The task was to set the biaxial strain in the (0001) plane so that Si5Ge2Sn (P3m1) had a strain normal to the plane of 0.40 %, within 0.08 %. Calculations with revTPSS in VASP answered it. Runs were possible only at -1.6, -0.8, +0.8 and +1.6 %.

First we tried -1.6 %. That gave 0.85 %. We had a value that was too high. The physics was clear: a crystal that is stretched in a plane usually gets thinner across it. So -0.8 % came next. Its result was 0.41 %. This lay within the tolerance of the target, so we stopped.